### Screening crystals that contain aluminium by minimum direct gap

We have 11 crystals that contain aluminium and want the one whose minimum direct gap is 3.16 eV, give or take 0.10 eV. Using WC in Elk, we compute the minimum direct gap candidate by candidate. The crystal structures had been relaxed beforehand, using PBEsol. Each candidate's mean atomic mass is known in advance, and the table lists it.

```
candidate    structure  mean atomic mass (u)
ScAlGaN3          P3m1                  30.6
AlBAs2           P-4m2                  46.9
ScAl2InN4         P4mm                  33.7
Al3SbAs2          Imm2                  58.8
Al3InN4         I4/mmm                  31.5
NbAlO4           P-4m2                  30.6
LiAlO2            R-3m                  16.5
AlGaSbAs           R3m                  73.3
AlP        zinc blende                  29.0
Al2GaSb3          P3m1                  81.5
AlGa2AsP2         P3m1                  50.5
```

For crystals that contain aluminium, earlier results suggest a simple rule: a higher mean atomic mass mostly means a smaller minimum direct gap. We follow it here.

First up is ScAl2InN4, with a minimum direct gap of 0.74 eV.

Too low, so we move to a lower mean atomic mass and try LiAlO2 (16.5 u), which gives 6.49 eV.

Going by a straight line through the last two points, a mean atomic mass of about 26.5 u should hit the target. The nearest candidate left is AlP (29.0 u), giving 3.11 eV.

So this is the crystal we wanted, and the search ends here.